The task is to find the pressure at which MgNi3C (Pm-3m) has a volume per atom of 10.162 Å³, within 0.030 Å³. I use PBEsol in the unnamed plane-wave code for the calculations. For this exercise, runs are possible at 0, 3, 6 and 12 GPa only.

The first calculation is at 0 GPa. It gives 10.734 Å³.

The value so far is too high. Since pressure lowers the volume per atom, I know which side to search on, and I try 6 GPa next. It gives 10.426 Å³.

Drawing a straight line through the last two results, I expect the target near 11.1 GPa. I run the closest available setting, 12 GPa, and get 10.159 Å³.

The result lies within the tolerance, so I am done after three runs.

I summarize the runs described so far in this table, keeping the order in which they were done.

| pressure (GPa) | volume per atom (Å³) |
|---|---|
| 0 | 10.734 |
| 6 | 10.426 |
| 12 | 10.159 |